Among 11 crystals that contain silicon, we look for a band gap of 4.8 eV, give or take 0.1 eV. The candidates are calculated one after another using RPBE+D3 in GPAW. All calculations start from structures relaxed earlier with PBE. For every candidate, the mean atomic mass is already known and listed here.

```
candidate  structure  mean atomic mass (u)
Mg2SiGeN4         Pc                    26
SiGeN2O           Cm                    29
SiC             P3m1                    20
Si3N4           P31c                    20
Si3N4         P6_3/m                    20
SnSiO4          P2_1                    35
KLaSi4          Pmmm                    48
Si4GeC5           Cm                    25
SiGe2SnO8         P1                    35
SiGeO4          P2_1                    27
Si2CO6          C222                    18
```

Earlier results for crystals that contain silicon show that those with a higher mean atomic mass mostly have a smaller band gap. We use this to guide the choice. The search begins with SiGe2SnO8, which gives 3.1 eV. The value falls short, so we look for a lower mean atomic mass. Si4GeC5 has 25 u and gives 1.5 eV. With Si4GeC5, the result went the wrong way, so the mean atomic mass clearly is not the whole story. We keep searching. Since the result is below the target, we pick a crystal with a lower mean atomic mass, namely Si2CO6 (18 u). It gives 6.2 eV. With the result above the target, the next choice is Si3N4 (P31c), which has a higher mean atomic mass of 20 u. Its result is 4.7 eV. That matches the target of 4.8 eV, so this is the crystal we were looking for, found after four runs.